Si3GeO8 (Immm): control of the band gap by variation of the biaxial strain in the (010) plane

Runs at different values of the biaxial strain in the (010) plane were performed with r2SCAN in the unnamed code in order to bring the band gap of Si3GeO8 (Immm) to 3.928 eV, within 0.070 eV. The settings accessible to the calculations are restricted to -1.5, 0, +1.5 and +3 %.

At 0 %, a value of 4.848 eV is obtained. A second run is required because the first value lies above the target and a single point does not indicate the direction. At +1.5 %, 4.363 eV is obtained. The straight line through the two latest values crosses the target at roughly +2.8 %. Accordingly, +3 % is chosen as the nearest available setting, and 3.883 eV is obtained. This result meets the target within the tolerance. The search was accordingly concluded, three runs having been made in all.